### Selecting from crystals of space group P3m1 that contain phosphorus by volume per atom

The question is which of 10 crystals of space group P3m1 that contain phosphorus has a volume per atom of 29.38 Å³. A tolerance of 0.40 Å³ is allowed. Each candidate is calculated one at a time with LDA in Quantum ESPRESSO.

Below, each candidate appears with its known mean atomic mass.

| candidate | mean atomic mass (u) |
|---|---|
| Al2PN | 25 |
| Al4InPN6 | 28 |
| Al2InAsP4 | 46 |
| Al2InAsP2 | 51 |
| Al3SbAsP | 51 |
| Al3In3Sb5P | 89 |
| Al3P2N | 26 |
| In3P2N | 70 |
| AlIn3P4 | 62 |
| Ga3P2N | 48 |

We limit the rule to crystals of space group P3m1 that contain phosphorus. For these, earlier results show that a higher mean atomic mass mostly means a larger volume per atom. The next candidate is chosen accordingly. First candidate: AlIn3P4, with a volume per atom of 23.36 Å³. Too low. The next candidate needs a higher mean atomic mass. We take Al3In3Sb5P, at 89 u. The result is 29.36 Å³. This crystal is the one we were looking for. The search ends.